### Finding the biaxial strain in the (001) plane that gives WMoS4 (Pm) a target mean nearest-neighbour distance

We want to find the biaxial strain in the (001) plane at which WMoS4 (Pm) has a mean nearest-neighbour distance of 2.382 Å, to within 0.001 Å, using PET-OMAD-S+D3(BJ) in UPET. The settings open to us are -1, -0.5, 0, +0.5 and +1 %, and no runs are possible in between.

The first run, at -0.5 %, gives 2.379 Å.

Our current value is too low. Physics points the way here: stretching a crystal usually moves its atoms apart. Following that, we moved to 0 % and obtained 2.382 Å. This lies within the tolerance of the target, so the search ends here, after two runs.